For MnCoNiPt (Pmmm), the biaxial strain in the (001) plane is sought at which the maximum atomic spin moment equals 2.84 μB to within 0.02 μB. The calculations employ PBEsol and were run in Quantum ESPRESSO 7.5. Only the settings -1.5, 0, +1.5 and +3 % are open to calculation in the present work.

The initial run was made at -1.5 % and produced 2.76 μB.

The starting setting was the most extreme one available. Its value fell short of the target. Settings on the far side do not exist, so the search moved the other way. With +1.5 %, the value is 2.99 μB.

A linear estimate from the last two results places the target at about -0.5 %. The run was made at 0 %, the closest setting available, and yielded 2.83 μB.

This lies within the tolerance of the target, and the search is concluded after three runs.

The runs described above are listed below in the order in which they were carried out.

| strain (%) | max. spin moment of an atom (μB) |
|---|---|
| -1.5 | 2.76 |
| 1.5 | 2.99 |
| 0 | 2.83 |